Crystals that contain manganese: selection by maximum atomic spin moment

Calculations with PBEsol in GPAW 26.7.0, made for one candidate at a time, are used to identify which of 15 crystals that contain manganese has a maximum atomic spin moment of 3.2 μB, within 0.1 μB. Each candidate's volume per atom, from earlier calculations, appears in the table below.

| candidate | volume per atom (Å³) |
|---|---|
| Mn2CoIr (C2/m) | 11.350 |
| ScMn2Sb2 (P-3m1) | 21.055 |
| MnFe3Co2 (P4/mmm) | 10.998 |
| Cs2MnTlH6 (Fm-3m) | 16.397 |
| MnAu (C2/m) | 15.609 |
| CaMn2CdBi4 (Pmm2) | 25.450 |
| MnHgTe2 (R3m) | 32.090 |
| BaMnAu2 (P4/mmm) | 22.029 |
| MnCo5Pd2 (I4/mmm) | 11.907 |
| LaMnAg2 (P4/mmm) | 20.310 |
| MnS2 (Pa-3) | 13.472 |
| TiMnSi2Pb2 (C2/m) | 19.144 |
| Mn2FeGe (Ama2) | 11.529 |
| CsMnP (P4/nmm) | 29.258 |
| LaMn4Al8 (I4/mmm) | 15.480 |

Guided by earlier results for crystals that contain manganese, in which a larger volume per atom mostly came with a larger maximum atomic spin moment, the search picks its candidates accordingly.

First in line is Mn2CoIr. Its calculated maximum atomic spin moment is 0.4 μB.

A larger volume per atom is needed after this low result, and CaMn2CdBi4, at 25.450 Å³, is calculated next, giving 3.5 μB.

A linear estimate puts the target at a volume per atom of about 24.085 Å³. Of the remaining crystals, BaMnAu2 is nearest, at 22.029 Å³, and it yields 3.9 μB.

The result for BaMnAu2 moved away from the target, against the rule of thumb, so the volume per atom is not all that determines the outcome. The search continues. Since the result exceeds the target, the next candidate is TiMnSi2Pb2, with a smaller volume per atom of 19.144 Å³. Its result is 3.5 μB.

A straight line through the last two results places the target at a volume per atom of about 16.980 Å³. Of the remaining candidates, Cs2MnTlH6 comes closest (16.397 Å³), and it gives 3.2 μB.

Since its value falls within the tolerance, this crystal is the one sought.